Among 12 crystals that contain platinum, one with a volume per atom of 11.281 Å³ is sought. The tolerance is 0.400 Å³. Calculations use r2SCAN in GPAW and cover one candidate per run.

The following table gives each candidate with its mean atomic mass, known beforehand.

| candidate | structure | mean atomic mass (u) |
|---|---|---|
| PdPt3SiGe3 | I4mm | 117.2 |
| MnPtSb | half-Heusler | 123.9 |
| Fe2Ni9Pt | Cmmm | 69.6 |
| Pt2SiGe | Pmn2_1 | 122.7 |
| Al7Pt4Ir | P2/m | 96.8 |
| PtBi | NiAs type | 202.0 |
| Nb6PtRh | P4/mmm | 106.9 |
| ZnPt2Sn | F-43m | 143.6 |
| LuTaZnPt | P4mm | 154.1 |
| Hf4ZnPt | C2/m | 162.4 |
| Al4CoNiPt2 | Pm | 77.0 |
| PtPb2 | P31m | 203.2 |

Guide for the search: earlier results for crystals that contain platinum. In these, the volume per atom is mostly larger where the mean atomic mass is higher. The first candidate is ZnPt2Sn. Its volume per atom comes out as 16.567 Å³. Since the value is too high, Al7Pt4Ir follows. Its mean atomic mass of 96.8 u is lower. The calculation gives 17.097 Å³. Against expectation, Al7Pt4Ir moved the result away from the target. The mean atomic mass does not explain everything. Since the value is too high, Fe2Ni9Pt follows. Its mean atomic mass of 69.6 u is lower. The calculation gives 11.256 Å³. Its value meets the target of 11.281 Å³ within the tolerance. The search stops with this crystal.